### Finding the thickness of a film with (11-20) faces that gives MgZnSeS (P3m1) the wanted ionisation energy

The aim here is to find the thickness of a film with (11-20) faces at which MgZnSeS (P3m1) has an ionisation energy of 6.270 eV, within 0.020 eV. The calculations use LDA in SIESTA 5.4.2. The available runs cover 4, 8.1, 12.1 and 16.1 Å, and nothing in between or beyond.

The first run, at 4 Å, gives 6.490 eV.

An extreme setting was tried first. The value there is too high. Only one direction is left open. Setting 8.1 Å is run next. It yields 6.262 eV.

That is within the tolerance, so the search stops here.